### Matching a required maximum zone-centre phonon frequency without LO shift across crystals that contain lithium

We sought to identify which of 13 crystals that contain lithium has a maximum zone-centre phonon frequency without LO shift of 304 cm⁻¹, to within 20 cm⁻¹, by calculating the maximum zone-centre phonon frequency without LO shift of one candidate at a time with MACE-MPA-0 in MACE 0.3.16.

For reference, the previously calculated bulk modulus of each candidate is given in the table.

```
candidate	structure	bulk modulus (GPa)
Li4AlAgAu2	R-3m	53
Li2PbSb2O7	I4/mmm	109
LiGa2Ag	P2/m	49
Li2PbO2	C2/c	41
Li2GaInO4	C2/m	97
Li2VBiO6	P4/m	118
Li3V2SbO6	C2/m	96
LiScO2	P-6m2	110
LiMg6InO8	P4/mmm	148
LiAgBrCl	P4/mmm	32
Li2ZrWO6	R3	111
Li2Te	antifluorite	25
LiGdSO	P4/nmm	73
```

The selection relied on a trend seen in earlier results for crystals that contain lithium, in which a higher bulk modulus usually accompanies a higher maximum zone-centre phonon frequency without LO shift. For the first candidate, Li2PbO2, the calculation gave 744 cm⁻¹. The result lies above the target. The next candidate, Li2Te, has a lower bulk modulus (25 GPa) and gave 294 cm⁻¹. As the value lies within the tolerance, this is the crystal sought, found after two runs.